## Finding a crystal with a given volume per atom among crystals of space group P6_3/mcm

The aim is to find, among 13 crystals of space group P6_3/mcm, one with a volume per atom of 11.32 Å³, within a tolerance of 0.70 Å³. The calculations use PBE in VASP and are done one candidate at a time. The mean atomic mass of each candidate is already known and is listed below.

| candidate | mean atomic mass (u) |
|---|---|
| Hf3V2Ga3 | 105.8 |
| V5AlGa3 | 54.5 |
| Ta5FeBi3 | 176.4 |
| V3Fe2Ge3C | 54.9 |
| V5Hg3B | 96.4 |
| Zr2V3Au3 | 115.8 |
| Sc5MnBi3 | 100.7 |
| La5CoSb3 | 124.3 |
| Ti3Fe2Si3 | 42.4 |
| La5Sb3 | 132.5 |
| Ta5N6 | 89.9 |
| Tm5NiPb3 | 169.4 |
| Li2Se3C | 43.8 |

We rely on a trend seen in earlier results for crystals of space group P6_3/mcm. Those with a higher mean atomic mass mostly have a larger volume per atom.

The first candidate is Tm5NiPb3, whose volume per atom comes out at 26.04 Å³. The result lies above the target, so the search moves to a lower mean atomic mass. Ta5N6, at 89.9 u, gives 11.20 Å³. This crystal meets the target of 11.32 Å³, and the search stops after two runs.